This search covers 14 crystals that contain aluminium. We seek a mean nearest-neighbour distance of 2.61 Å within 0.02 Å. Each candidate is calculated in turn with PBEsol in Quantum ESPRESSO 7.5. We already know the mean atomic mass of all candidates. The table shows it.

| candidate | structure | mean atomic mass (u) |
|---|---|---|
| Nb6AlPt | Pm-3 | 97.4 |
| AlIn3N4 | P-43m | 53.4 |
| Al2Ga2Sb3As | Fmm2 | 79.2 |
| AlGa3As2N2 | Cm | 51.8 |
| TaAl2Cu | I-4m2 | 74.6 |
| Al3BAs2P2 | Pmm2 | 37.9 |
| Al3NiCuIr | P4mm | 65.9 |
| Al3NiAg | P3m1 | 49.5 |
| YSc2AlN4 | I-4m2 | 32.7 |
| Sc3AlGaN5 | Cm | 30.2 |
| AlIn2N3 | P-3m1 | 49.8 |
| Al4NiPdO8 | F-43m | 28.6 |
| Sc2AlInN4 | I-4m2 | 36.0 |
| AlCuIrRu | P3m1 | 96.0 |

In earlier results for crystals that contain aluminium, a larger mean nearest-neighbour distance mostly comes with a higher mean atomic mass. Candidates are chosen with this in mind.

A first calculation, for AlIn2N3, gives 2.20 Å. Below the target, the search moves to a higher mean atomic mass and takes AlCuIrRu (96.0 u). This gives 2.57 Å. Since the value is too low, we try Nb6AlPt. Its mean atomic mass of 97.4 u is higher. The result is 2.62 Å. The target is met by Nb6AlPt, at 2.62 Å. In total, we made three runs.